Looking for the right minimum direct gap among crystals of space group Imma

Which of 10 crystals of space group Imma has a minimum direct gap of 1.604 eV, within 0.100 eV? To find out, we calculate the minimum direct gap with PBEsol in VASP, one candidate at a time. The formation energy of every candidate is known from previous calculations. Here they are:

```
candidate  formation energy (eV/atom)
LuAlO3                          -3.37
YAlSe3                          -1.21
Mg2ZrO4                         -3.06
KNbWO6                          -2.47
InGaZnO4                        -1.71
ScAlO3                          -3.32
Si2GeN4                         -0.78
MgIn2O4                         -1.98
ScZnAlO4                        -2.82
BaHfTi2O7                       -3.16
```

Previous results give us a rule of thumb for crystals of space group Imma. When their formation energy is higher, their minimum direct gap is mostly smaller, and this guides the choice.

First up is Mg2ZrO4, and its minimum direct gap is 3.875 eV. That is too high, so the next pick has a higher formation energy: YAlSe3, at -1.21 eV/atom. It gives 0.584 eV. The last two results, joined by a straight line, reach the target at a formation energy of about -1.78 eV/atom. Among the remaining crystals, InGaZnO4 is nearest with -1.71 eV/atom, giving 1.595 eV. That matches the target of 1.604 eV, so this crystal is the one the search was after.